### Selecting a crystal by formation energy from crystals of 5 elements

The goal is a formation energy of -1.9798 eV/atom, with a tolerance of 0.1000 eV/atom. We go through 12 crystals of 5 elements one at a time and calculate the formation energy with PBE in VASP 6.6.1.

Earlier calculations give the volume per atom of each candidate, as listed below.

```
candidate               volume per atom (Å³)
ZrHfSiGeO8 (Pm)                       10.871
ZrHfTi3W3Si8 (Pmm2)                   15.722
HfTiGaCuO6 (R3)                       11.038
RbBe2BO3F2 (R32)                      13.178
SrDyMgSbO6 (F-43m)                    14.420
BaZr2TiPb2O9 (P3m1)                   14.201
Y3ScZrHfO10 (Cm)                      15.258
MnCu2SnSe2S2 (P-42_1m)                22.382
Ga3In3SbAsP4 (Pm)                     25.534
BaSrCuTeO2 (P4/mmm)                   21.601
Ta2Nb2WMoN6 (P-6)                     11.363
K2CdPbSbP (Pc)                        36.096
```

Among crystals of 5 elements, a larger volume per atom mostly goes with a higher formation energy, according to earlier results. The search uses this to choose among the candidates.

We start with MnCu2SnSe2S2, which gives -0.3659 eV/atom.

Too high, so we turn to Ta2Nb2WMoN6, whose volume per atom of 11.363 Å³ is smaller. It gives -0.7939 eV/atom.

Since the value is too high, the next choice is ZrHfSiGeO8, with a smaller volume per atom of 10.871 Å³. The calculation returns -2.7103 eV/atom.

Since the value is too low, the next choice is HfTiGaCuO6, with a larger volume per atom of 11.038 Å³. The calculation returns -2.3608 eV/atom.

This concludes the search with no crystal found. The data collected so far, together with the rule that steers the search, require volume per atom between 11.038 Å³ and 11.363 Å³ for a crystal at -1.9798 eV/atom. None of the remaining candidates meets this condition. The closest case is that of HfTiGaCuO6, at -2.3608 eV/atom, and the search stops after four runs.